The aim is to find, among 14 crystals of space group P4_2/n that contain carbon, one with a formation energy of 0.120 eV/atom, within a tolerance of 0.006 eV/atom. The calculations use PBE in VASP 6.6.1 and are done one candidate at a time. The table below gives the mean atomic mass of every candidate, which is known beforehand.

```
candidate	mean atomic mass (u)
SmNi4C4	48.13
PrMn4C4	45.41
LuNi4C4	50.87
LaMn4C4	45.19
TmNi4C4	50.19
TmCr4C4	47.22
PrNi4C4	47.08
DyCo4C4	49.59
LaCr4C4	43.88
DyFe4C4	48.21
PrCr4C4	44.10
NdNi4C4	47.45
NdFe4C4	46.18
TmCo4C4	50.30
```

Earlier results for crystals of space group P4_2/n that contain carbon show that those with a higher mean atomic mass mostly have a higher formation energy. This guides the choice of the next candidate. The first candidate is PrMn4C4, whose formation energy comes out at -0.019 eV/atom. The value lies below the target. The next candidate, TmCo4C4, has a higher mean atomic mass of 50.30 u and yields 0.084 eV/atom. Since the value falls short of the target, LuNi4C4 was taken next because of its higher mean atomic mass of 50.87 u. The result is 0.117 eV/atom. That matches the target of 0.120 eV/atom, so this crystal is the one sought.